Crystals of 5 elements: selection by band gap

Objective: a band gap of 1.092 eV ± 0.090 eV among 12 crystals of 5 elements. Method: LDA in SIESTA 5.4.2, one candidate per run.

For guidance, the mean atomic mass of each candidate is known and tabulated here.

| candidate | structure | mean atomic mass (u) |
|---|---|---|
| ScZnAlSnN4 | Pm | 39.0 |
| ZnCu2SnSe2S2 | Fmm2 | 66.7 |
| In4Si2GeSnO14 | Cm | 42.3 |
| Cr2WMoPb4O12 | I4/mmm | 70.2 |
| Na2MgSnSe3S | Cm | 57.2 |
| Mg3Zn3TeSe3S2 | P31m | 58.1 |
| NaZnCO3F | P-6m2 | 23.9 |
| ScNbSiGeO8 | I-4m2 | 30.5 |
| KNbCdWO6 | F-43m | 52.4 |
| Rb3Ge3I6BrCl2 | Cm | 92.4 |
| Y3AlGaIn3N8 | Cm | 51.2 |
| ZrWMo2Te6Se2 | Pm | 115.9 |

For crystals of 5 elements, earlier results link a higher mean atomic mass to a mostly smaller band gap. The next candidate is chosen on that basis.

1. The first candidate is NaZnCO3F. Its band gap comes out as 2.292 eV.
2. The result is too high. KNbCdWO6, with a higher mean atomic mass (52.4 u), follows and gives 0.000 eV.
3. The last two results, joined by a straight line, point to a mean atomic mass of roughly 38.8 u. Next: ScZnAlSnN4 (39.0 u), result 1.008 eV.

That matches the target of 1.092 eV, so this crystal is the one sought. The search is complete after three runs.